Searching crystals of space group Cmmm that contain silicon for a given density

Target: a density of 4.965 g/cm³, give or take 0.100 g/cm³. Candidates: 11 crystals of space group Cmmm that contain silicon. Method: PET-OMat-S in UPET, one crystal per run. Known beforehand, the mean atomic mass of the candidates:

```
candidate    mean atomic mass (u)
NiRu3Si8                     48.9
ZrSiO4                       30.6
Ni3RuSi8                     41.8
CdCo6Cu2Si3                  56.4
VW2MoSi8                     61.6
YIr2ReSi2                   119.3
MnSiO4                       24.5
TiSi                         38.0
BaHfInSi2                    97.4
SiGe3O8                      31.2
TiVSi2                       38.7
```

Earlier results on crystals of space group Cmmm that contain silicon link the two properties. Where the mean atomic mass is higher, the density is mostly higher as well, and this guides which candidate to try.

Starting with NiRu3Si8, we get a density of 5.469 g/cm³. Above target. Next is Ni3RuSi8, with a lower mean atomic mass of 41.8 u. Result: 5.032 g/cm³. So this is the crystal we were looking for.